# Target volume per atom of Ga7SbAs2P4 (R3m): determination of the strain along [0001] under uniaxial stress

At which strain along [0001] under uniaxial stress does the volume per atom of Ga7SbAs2P4 (R3m) reach 22.740 Å³, within 0.020 Å³? Calculations with PBE in VASP 6.6.1 answer this. Settings other than -1.5, -0.75, 0, +0.75 and +1.5 % are not available.

At 0 %, the first result is 22.892 Å³. So far the value is too high, and stretching a crystal usually gives it more volume. This points to −1.5 %, which gives 22.674 Å³. The last two runs, joined by a straight line, reach the target at about −1.05 %. The run at −0.75 %, the nearest setting, yields 22.782 Å³. Between the neighbouring settings −1.5 % and −0.75 %, the results pass the target 22.740 Å³ without either coming within the tolerance. Setting −0.75 % comes closest, with 22.782 Å³. By linear interpolation the target would be reached at about −1.04 %.